Looking through crystals of space group R3m for a given minimum direct gap

Among 16 crystals of space group R3m, which one has a minimum direct gap of 1.212 eV to within 0.060 eV? We calculate the minimum direct gap with revPBE in GPAW, taking one candidate at a time.

The table below gives the mean atomic mass of each candidate, which is known beforehand.

<table>
<tr><th>candidate</th><th>mean atomic mass (u)</th></tr>
<tr><td>MgGeSeS</td><td>52.0</td></tr>
<tr><td>Ga2AsP</td><td>61.3</td></tr>
<tr><td>KNbSe3</td><td>73.8</td></tr>
<tr><td>Cd2TeSe</td><td>107.8</td></tr>
<tr><td>MgZnO2</td><td>30.4</td></tr>
<tr><td>InAlN2</td><td>42.5</td></tr>
<tr><td>MgPbSeS</td><td>85.6</td></tr>
<tr><td>KNbO3</td><td>36.0</td></tr>
<tr><td>KNbS3</td><td>45.6</td></tr>
<tr><td>AlInAsP</td><td>61.9</td></tr>
<tr><td>GaAlSb2</td><td>85.1</td></tr>
<tr><td>Si6GeSn</td><td>45.0</td></tr>
<tr><td>InAlSb2</td><td>96.3</td></tr>
<tr><td>ZnSiN2</td><td>30.4</td></tr>
<tr><td>SnPbTeSe</td><td>133.1</td></tr>
<tr><td>MgSnSeS</td><td>63.5</td></tr>
</table>

Among crystals of space group R3m, a higher mean atomic mass mostly goes with a smaller minimum direct gap, as earlier results show. This tells us which candidates to try first. Our first calculation is for KNbO3, and the result is 3.691 eV. This is too high, so the next candidate should have a higher mean atomic mass. We take SnPbTeSe, with a mean atomic mass of 133.1 u, and obtain 0.451 eV. If the value changed linearly with the mean atomic mass, the target would lie at about 110.3 u. Of the candidates still open, Cd2TeSe (107.8 u) is the closest, and it gives 0.261 eV. Here the rule of thumb fails, since Cd2TeSe lies further from the target than before. Other factors besides the mean atomic mass play a part, and the search continues. We are below the target, so a crystal with a lower mean atomic mass comes next. For KNbSe3, with 73.8 u, the value is 0.697 eV. To raise the value, the next candidate is MgGeSeS, with a lower mean atomic mass, namely 52.0 u. Its result is 1.228 eV. Since the result falls within the tolerance, the search ends with this crystal.